Finding the biaxial strain in the (0001) plane that gives MgSiN2 (R3m) a chosen volume per atom

Calculations with PBE in VASP 6.6.1 are used to find the biaxial strain in the (0001) plane at which the volume per atom of MgSiN2 (R3m) comes to 11.6 Å³, within 0.1 Å³. The choice is limited to -3, -1.5, 0, +1.5 and +3 %, since these are the only settings at which runs can be made.

Starting at 0 %, the calculation gives 11.1 Å³. It is known that stretching a crystal usually gives it more volume. As the value obtained so far is too low, the search moves to +1.5 %, and the result there is 11.3 Å³.

Drawing a straight line through the two latest points puts the target at roughly +3.7 %. At +3 %, the nearest available setting, the result is 11.6 Å³. This is close enough to the target to fall within the tolerance, and the search finishes with three runs.

The table below lists every run described above, in the order in which it was made.

| strain (%) | volume per atom (Å³) |
|---|---|
| 0 | 11.1 |
| 1.5 | 11.3 |
| 3 | 11.6 |